The minimum optical phonon frequency of NbN (WC type) should reach 498.84 cm⁻¹, within 2.00 cm⁻¹. The biaxial strain in the (0001) plane needed for this is found by PBEsol calculations in Quantum ESPRESSO. Runs can be made at -1, 0, +1 and +2 % and at no other settings.

The first run, at 0 %, gives 525.40 cm⁻¹. Since the value is too high and one point gives no direction, -1 % is tried next, giving 537.40 cm⁻¹. By linear estimate from the last two runs, the target lies at about +2.2 %. The run at +2 %, the nearest setting available, gives 499.21 cm⁻¹. The result meets the target of 498.84 cm⁻¹ within tolerance, so the search stops here, after three runs.